A search among crystals that contain aluminium for a chosen band gap

The question was which of 9 crystals that contain aluminium had a band gap of 5.9 eV, within 0.2 eV. The band gap was calculated for one candidate at a time with PBE+D3(BJ) in GPAW. Prior to these calculations, PBEsol had been used to relax the crystal structures. The table below gives the mean atomic mass of every candidate, which was known beforehand.

| candidate | structure | mean atomic mass (u) |
|---|---|---|
| Al2TeC | R3m | 48 |
| Al2In2SbP3 | Cmm2 | 62 |
| Al3GaO6 | R32 | 25 |
| AlGaTlSb3 | P3m1 | 111 |
| AlGa2In2Sb5 | P1 | 100 |
| AlCuTe2 | I-42d | 86 |
| AlPO4 | P3_221 | 20 |
| AlGa2InAs4 | Pm | 73 |
| Al2Ga2SbAsP2 | Pm | 57 |

For crystals that contain aluminium, a higher mean atomic mass had mostly coincided with a smaller band gap in earlier results, so candidates were selected with this in mind.

The first candidate was AlGa2In2Sb5, whose band gap came out as 0.2 eV.

Since the result was too low, the next candidate was chosen with a lower mean atomic mass. This was AlPO4 (20 u), which gave 5.8 eV.

With 5.8 eV, AlPO4 met the target, and the search ended after two runs.